### A crystal with the target density among crystals of space group P-6m2

I looked for a crystal among 10 crystals of space group P-6m2 with a density of 9.4 g/cm³, within 0.2 g/cm³, calculating the density for one candidate at a time with LDA in GPAW. The mean atomic mass of each candidate is already known and is listed in the following table.

```
candidate	mean atomic mass (u)
MoAsI	99
TaAsBr	112
Ti3Ga3In2	73
BSb	66
Ti4ZnSnN2	50
GeSiC2	31
CaGa5	65
ReSeS	99
BaLiAs	73
Hf3Ga3In2	122
```

I picked the next candidate using a trend seen in earlier results for crystals of space group P-6m2, where those with a higher mean atomic mass mostly also have a higher density.

The first candidate is CaGa5, whose density comes out as 5.4 g/cm³. To raise the result, I turned to TaAsBr, which has a higher mean atomic mass of 112 u. Its result is 9.3 g/cm³. That is within the tolerance of the target, and I stopped the search at this crystal.